**The change in volume per atom of point defects in crystals that contain molybdenum and a search for a set value**

There are 11 point defects in crystals that contain molybdenum to choose from. We want one with a change in volume per atom of −1.35 %, give or take 0.10 %. We calculate one candidate at a time with MACE-MPA-0+D3(BJ) in MACE 0.3.16. Earlier calculations give the distance to the site's neighbours for each candidate. They are listed in the table below.

```
candidate   crystal structure                                            defect  mean distance to neighbours (Å)
Mo4Se5S3                 P3m1                        Sc-doped, cell of 36 atoms                           2.5494
WMoS4                   P-6m2  6.25% As, −3% biaxial strain in the (0001) plane                           2.5529
Mo2TeS3                  P3m1                        Nb-doped, cell of 24 atoms                           2.4580
MoSe2                P6_3/mmc                                             25% V                           2.4834
MoSeS                   P-6m2                                           12.5% N                           2.0310
W2Mo2Se5S3               P3m1                         V-doped, cell of 36 atoms                           2.4218
MoS2                 P6_3/mmc                                           6.25% I                           2.7377
Mo2TeSe3                 P3m1                                          16.7% Cl                           2.5130
WMoTeS3                  P3m1                                          16.7% As                           2.5761
Mo4Se3S5                 P3m1                        Bi-doped, cell of 36 atoms                           2.8306
WMo2S6                     Cm                         V-doped, cell of 27 atoms                           2.3533
```

I used a trend from earlier results for point defects in crystals that contain molybdenum. In these, a larger distance to the site's neighbours mostly comes with a larger change in volume per atom.

Our first candidate is MoS2 with 6.25% I, with a calculated change in volume per atom of 4.24 %. The result is above the target. The next candidate should have a smaller distance to the site's neighbours. We choose V-doped WMo2S6, at 2.3533 Å. It gives −0.67 %. This is too high. So we pick a crystal with a smaller distance to the site's neighbours: MoSeS with 12.5% N, with 2.0310 Å. It gives −1.30 %. It meets the target within the tolerance. The search needed three runs to find this crystal.